**A search over crystals of three elements for a set minimum direct gap**

This example searches among 13 crystals of three elements. The goal is a minimum direct gap of 2.14 eV, within 0.10 eV. Each run calculates one candidate with LDA in GPAW 26.7.0. The crystal structures were relaxed beforehand with r2SCAN.

The table lists the known mean atomic mass of each candidate.

| candidate | mean atomic mass (u) |
|---|---|
| Ga2Se2S (Cm) | 65.89 |
| Al3BN4 (Cm) | 18.47 |
| Al2AsP (R3m) | 39.96 |
| Si2SnO6 (C222) | 30.10 |
| WPb2O5 (C2/m) | 84.78 |
| MgCd2O3 (P3m1) | 49.52 |
| Pb8Se5S3 (Pmm2) | 134.29 |
| MgTiO3 (P4mm) | 24.03 |
| Ba4Te3S (Pm-3m) | 120.52 |
| NaLaTe2 (R-3m) | 104.27 |
| RbS3Cl (R3m) | 43.42 |
| MgZn2Te3 (P3m1) | 89.64 |
| Ga3AlN4 (P3m1) | 36.52 |

What do earlier results tell us? For crystals of three elements, the minimum direct gap is mostly smaller when the mean atomic mass is higher. We pick candidates with this in mind. Start with WPb2O5. Its minimum direct gap is 3.02 eV. This is too high. So we pick a crystal with a higher mean atomic mass: Ba4Te3S, with 120.52 u. It gives 1.55 eV. Draw a straight line through the last two points. It meets the target near a mean atomic mass of 106.18 u. The closest remaining candidate is NaLaTe2 (104.27 u). The result is 2.10 eV. This matches the target of 2.14 eV, so this crystal is the answer.